Using PBEsol in VASP 6.6.1, we search for the biaxial strain in the (001) plane at which Ba2TaSnO6 (P4/mmm) has a mean nearest-neighbour distance of 2.242 Å, to within 0.002 Å. Calculations are available only at 0, +1.2, +2.4 and +3.6 %.

We begin at 0 %, which gives 2.209 Å. It is known that stretching a crystal usually moves its atoms apart. As the result was too low, the search moved to +1.2 % and obtained 2.220 Å. A straight line through the two most recent points meets the target near +3.6 %. The run at +3.6 %, the nearest possible setting, yields 2.243 Å. The target of 2.242 Å is thus met within the tolerance, and the search stops here.